### Finding the biaxial strain in its plane at which Sb2Te2Se (single layer) reaches a target band gap

At which biaxial strain in its plane does the band gap of Sb2Te2Se (single layer) come to 0.735 eV, within 0.009 eV? This was determined from WC calculations in GPAW 26.7.0. The crystal structures used here had previously been relaxed with PBE. Only the settings 0, +0.5, +1 and +2 % are accessible in the present set of runs.

The first run, at 0 %, gives 0.775 eV.
+1 % was tried next, because the first run, made at the end of the range of settings, gave a value that was too high and left candidates on one side only. It gave 0.682 eV.
The linear estimate from the last two runs is about +0.43 %. Choosing the nearest setting, +0.5 %, gives 0.731 eV.
Since this result is within the tolerance, no further runs were needed. In total, the search took three runs.